Finding the volume per atom at which Zn (Pm-3m) reaches a given pressure

Zn (Pm-3m): which volume per atom gives a pressure of 7 GPa, to within 1 GPa? Calculations with revPBE in VASP should answer this. Only 16.605, 17.359, 18.869, 19.624, 20.378 and 21.133 Å³ can be run, and nothing else is available.

The first calculation, at 21.133 Å³, comes out at -3 GPa. As the value is too low and a smaller volume means a higher pressure, the search moves to 18.869 Å³. This gives 0 GPa. Moving on in the same direction to 17.359 Å³, since the last step fell short, gives 5 GPa. The last two runs, joined by a straight line, meet the target at roughly 16.76 Å³. Using 16.605 Å³, the nearest available, gives 8 GPa. This is close enough to 7 GPa, so the search ends here, after four runs.

All runs described above are listed below in the order in which they were made.

| volume per atom (Å³) | pressure (GPa) |
|---|---|
| 21.133 | -3 |
| 18.869 | 0 |
| 17.359 | 5 |
| 16.605 | 8 |